A target elastic constant C11 among crystals that contain antimony

The question was which of 10 crystals that contain antimony reaches an elastic constant C11 of 69.96 GPa within 1.00 GPa, and we answered it by calculating one candidate at a time with SevenNet-0+D3(BJ) in SevenNet 0.13.0.

The mean nearest-neighbour distance of every candidate is available from earlier calculations and is collected here.

| candidate | structure | mean nearest-neighbour distance (Å) |
|---|---|---|
| Al2SbAs | P-4m2 | 2.52 |
| Bi3SbS6 | R3m | 2.76 |
| Al2Ga2SbAs3 | R3m | 2.47 |
| NbSbN2Cl2 | R3m | 2.32 |
| Sc2Sb2Te5Se | R3m | 2.90 |
| KNa4LiSb2 | R-3m | 3.03 |
| Bi3SbSe6 | R3m | 2.88 |
| InSbTe2S | R3m | 2.86 |
| SbAsTeSe2 | R3m | 2.78 |
| AlGa2InSbAs3 | R3m | 2.51 |

Since crystals that contain antimony with a larger mean nearest-neighbour distance have mostly shown a lower elastic constant C11 in earlier results, the candidates are chosen with this in mind. The search began with Sc2Sb2Te5Se, with a result of 64.37 GPa. This is too low, so we turned to a crystal with a smaller mean nearest-neighbour distance: InSbTe2S, whose mean nearest-neighbour distance is 2.86 Å, gives 59.64 GPa. The outcome for InSbTe2S runs against the rule of thumb, showing that the mean nearest-neighbour distance does not account for everything. The search continued. Since the result is too low, we chose Bi3SbS6, whose mean nearest-neighbour distance is smaller at 2.76 Å, and obtained 68.99 GPa. With this the target of 69.96 GPa is met within the tolerance, and this crystal is the answer.